At which pressure does the lattice parameter a of PtS (P4_2/mmc) come to 3.383 Å, within 0.006 Å? The question was answered with PBEsol calculations carried out in Quantum ESPRESSO 7.5. Runs are available at 0, 2.5, 5, 7.5 and 10 GPa and at no other settings, which means the setting in question can only be one of these.

The initial run is made at 2.5 GPa and gives 3.440 Å.

It is known that pressure usually shortens the lattice parameters. With the current value too high, this pointed the search toward 7.5 GPa, and the run there gave 3.383 Å.

This satisfies the tolerance, and the search is complete.